At which strain along [001] under uniaxial stress does the minimum direct gap of Al3InAs4 (P-43m) reach 1.14 eV, to within 0.01 eV? We answer this with RPBE calculations in Quantum ESPRESSO 7.5. We took the structures as relaxed with PBE and did not relax them again. Keep in mind that runs can be done only at 0, +0.75, +1.5 and +2.25 %.

The first run, at +0.75 %, gives 1.18 eV.

This is too high, and one run does not tell us which way to go. A second run at 0 % gives 1.21 eV.

A straight line through the two latest results hits the target at about +1.75 %. The closest setting is +1.5 %, with a result of 1.14 eV.

This is within the tolerance, so the search ends here.